Finding a crystal with a target maximum zone-centre phonon frequency without LO shift among crystals of the CdI2 type

This search asks which of 12 crystals of the CdI2 type reaches a maximum zone-centre phonon frequency without LO shift of 178.8 cm⁻¹, with a tolerance of 10.0 cm⁻¹. The calculations use PBE in GPAW 26.7.0 and treat the candidates one by one. The table below lists the volume per atom of all candidates, taken from calculations done earlier.

```
candidate  volume per atom (Å³)
TiMo2                     15.85
LiAg2                     16.99
Al2Sn                     20.88
RhTe2                     24.74
NiRu2                     13.03
Al2Ge                     17.39
NaGe2                     24.40
Al2Si                     15.73
Ta2N                      13.58
PdTe2                     25.11
LiCu2                     12.56
V2C                       10.99
```

To choose among the candidates, we rely on earlier results for crystals of the CdI2 type. In those, a larger volume per atom has mostly been accompanied by a lower maximum zone-centre phonon frequency without LO shift.

A first calculation for Al2Si gives 286.5 cm⁻¹. Since the result is too high, the next candidate should have a larger volume per atom. Al2Sn, at 20.88 Å³, gives 273.0 cm⁻¹. To bring the value down toward the target, we pick a crystal with a larger volume per atom, namely NaGe2 with 24.40 Å³. It yields 243.5 cm⁻¹. The result is too high. Following our rule, we turn to PdTe2, which has a larger volume per atom of 25.11 Å³, and obtain 174.3 cm⁻¹. This crystal therefore meets the target of 178.8 cm⁻¹ within the tolerance, and the search stops after four runs.